Tuning the density of BiSbO4 (Cmmm) by biaxial strain in the (001) plane

The task is to locate the biaxial strain in the (001) plane for which the density of BiSbO4 (Cmmm) equals 7.487 g/cm³, with a tolerance of 0.020 g/cm³. All runs use PBEsol in VASP 6.6.1. Runs can be carried out at -1.6, -0.8, 0, +0.8 and +1.6 %, and at no other settings.

For the first run, at 0 %, the value obtained is 7.639 g/cm³.

Given that stretching a crystal usually lowers its density, and that the present value is too high, the setting +0.8 % follows. Its result is 7.561 g/cm³.

A straight line through the last two runs reaches the target at about +1.56 %. The nearest available setting is +1.6 %, which gives 7.483 g/cm³.

With this value inside the tolerance, no further runs are needed.